**Dependence of the mean nearest-neighbour distance of Sr2VInS6 (Pmm2) on pressure**

Target: a mean nearest-neighbour distance of 2.425 Å ± 0.002 Å for Sr2VInS6 (Pmm2). Parameter varied: pressure. Method: PBEsol, the unnamed code. The available settings are limited to 0, 2, 4 and 8 GPa, and each run uses one of these.

Run 1, at 0 GPa, gives 2.440 Å. At this stage the result is too high, and pressure usually brings the atoms closer together. Setting 4 GPa is therefore run next. It gives 2.414 Å. Drawing a straight line through the two latest results puts the target near 2.3 GPa, so the next run is at 2 GPa. It gives 2.426 Å. The result agrees with the target of 2.425 Å to within the tolerance, so the search is complete after three runs.

For reference, the complete set of runs is given below in the order of execution.

| pressure (GPa) | mean nearest-neighbour distance (Å) |
|---|---|
| 0 | 2.440 |
| 4 | 2.414 |
| 2 | 2.426 |